To find the biaxial strain in the (010) plane that brings the mean nearest-neighbour distance of WMo3S8 (Pmm2) to 2.404 Å within 0.001 Å, runs with r2SCAN+rVV10 in VASP 6.6.1 are made at several settings. Runs could be performed at 0, +1, +2 and +3 % and at no other settings.

A first calculation at +1 % gives 2.411 Å. The value so far was too high. Since stretching a crystal usually moves its atoms apart, the next run moved to 0 %, which gave 2.404 Å. The result falls within the tolerance, which concluded the search.